Candidates: 13 crystals of space group P4mm. Wanted: a longitudinal speed of sound of 7.855 km/s, allowing 0.200 km/s. Each is calculated in turn with SevenNet-l3i5 in SevenNet. The candidates and their mean nearest-neighbour distances, known from earlier runs:

```
candidate  mean nearest-neighbour distance (Å)
WTeO6                                    1.906
Fe2Co3Pt3                                2.511
SrTaNO2                                  2.119
CsKHCl                                   2.916
MoTeO6                                   1.880
Al3NiIrRu                                2.559
FeCoPt6                                  2.727
CsRbClF                                  2.960
NiCuIrRu                                 2.543
CaTaNO2                                  2.053
CoNiCu3Pt                                2.517
BaTaNO2                                  2.157
AlGaCoPd                                 2.531
```

In earlier results for crystals of space group P4mm, a lower longitudinal speed of sound was mostly found together with a larger mean nearest-neighbour distance. This steers the choice.

Run 1: Al3NiIrRu, with a longitudinal speed of sound of 5.543 km/s. Going to a smaller mean nearest-neighbour distance because the value is too low: WTeO6, mean nearest-neighbour distance 1.906 Å, result 7.213 km/s. Too low, so next a crystal with a smaller mean nearest-neighbour distance: MoTeO6 (mean nearest-neighbour distance 1.880 Å), which gives 7.737 km/s. This crystal meets the target of 7.855 km/s. Search ended after three runs.